The aim is to find, among 9 single layers, one with an ionisation energy of 4.527 eV, to within 0.040 eV. The ionisation energy is calculated with revPBE in PySCF, one candidate at a time. Before the calculations, the structures were relaxed using PBE. Below is the band gap of each candidate, taken from earlier calculations.

```
candidate  band gap (eV)
Pt3Se2S4            1.66
MoTeSe              1.17
W3MoS8              1.74
WMoSe4              1.49
Pt3Se4S2            1.56
WMoSe2S2            1.61
BiSb3Te6            0.64
PtS2                1.83
WMo3S8              1.64
```

The choice is guided by earlier results for single layers: where the band gap is larger, the ionisation energy is mostly higher too. The search starts with WMoSe2S2, which gives 5.318 eV. The last result is too high, so a crystal with a smaller band gap comes next: MoTeSe, at 1.17 eV. It gives 4.921 eV. By a linear estimate, the target corresponds to a band gap of about 0.73 eV. Of the remaining candidates, BiSb3Te6 is closest at 0.64 eV. Its result is 4.513 eV. This crystal is the one sought, and the search ends.